The aim here is a minimum direct gap of 0.426 eV for GaInSeS (P-6m2), to within 0.040 eV, by adjusting the biaxial strain in the (0001) plane. Each trial is a calculation with PBE+D3(BJ) in VASP. Only the following settings can be computed: -2, -1, 0, +1 and +2 %.

We begin at 0 %, which gives 0.619 eV. That is too high, and a single run does not show which way to move, so a second run is made at -1 %. It gives 0.811 eV.

Drawing a straight line through the two most recent results points to about +1.0 %. We take the closest setting, +1 %, and get 0.434 eV. This result is within the tolerance, which brings the search to an end.